Calculations with WC in SIESTA 5.4.2 are used to identify which of 12 films that contain sulfur reaches a surface energy of 0.48 J/m², within 0.01 J/m², by taking the candidates one at a time.

The table below lists, for each candidate, the mean nearest-neighbour distance obtained in earlier calculations.

```
candidate          crystal structure    film  mean nearest-neighbour distance (Å)
KAuS(100)                       Cmcm  15.7 Å                                2.610
ZnCu2GeSe2S2(110)             Pmn2_1  10.0 Å                                2.288
PbS(001)                   rock salt   9.0 Å                                2.886
Zn2TeS(11-20)                    R3m   6.1 Å                                2.386
HgS(10-10)                  wurtzite   7.2 Å                                2.485
SnPbSeS(11-20)                   R3m   8.4 Å                                2.732
CdZnS2(11-20)                   P3m1   5.9 Å                                2.348
PdS2(010)                       Pbca   8.4 Å                                2.164
CuInS2(110)                    I-42d   5.9 Å                                2.299
ZnS(10-10)                  wurtzite   9.8 Å                                2.287
SnPbTeS(11-20)                   R3m   8.6 Å                                2.784
SnS(110)                        Pnma   7.5 Å                                2.645
```

In earlier results for films that contain sulfur, a larger mean nearest-neighbour distance has mostly been accompanied by a lower surface energy. We use this trend to decide which of the candidates to examine.

Our first calculation is for ZnS(10-10), and it returns a surface energy of 0.55 J/m². Because the last value is too high, the next candidate should have a larger mean nearest-neighbour distance. Zn2TeS(11-20), at 2.386 Å, is chosen and yields 0.38 J/m². A linear estimate from the last two results places the target at a mean nearest-neighbour distance of roughly 2.328 Å. Among those left, CdZnS2(11-20), with 2.348 Å, is nearest, and its result is 0.48 J/m². This is within the tolerance around the target of 0.48 J/m², so the crystal sought has been found.